## Searching crystals of space group R-3m for a wanted mean nearest-neighbour distance

Using VASP with r2SCAN, we calculate the mean nearest-neighbour distance of 10 crystals of space group R-3m one at a time until one comes within 0.030 Å of 1.478 Å. Each candidate's mean atomic mass is known in advance, as the following table shows.

| candidate | mean atomic mass (u) |
|---|---|
| AuIrSe2 | 136.78 |
| HfTaSi2 | 103.90 |
| Zr3NbC4 | 51.83 |
| CuAsTe2 | 98.42 |
| Zr2Hf2CN3 | 74.18 |
| ZrSn3S8 | 58.65 |
| ZnCN2 | 26.35 |
| CoIr | 125.58 |
| AgAu3Se2 | 142.79 |
| TaAuN2 | 101.48 |

Earlier results for crystals of space group R-3m show that those with a higher mean atomic mass mostly have a larger mean nearest-neighbour distance, which helps guide the choice here. Our first calculation, for AgAu3Se2, yields 2.719 Å. Too high, so a lower mean atomic mass is called for. The next choice is Zr3NbC4, at 51.83 u, and it yields 2.312 Å. With the result above the target, we try ZnCN2, whose mean atomic mass of 26.35 u is lower. Its result is 1.465 Å. It therefore matches the target of 1.478 Å, and the search is complete.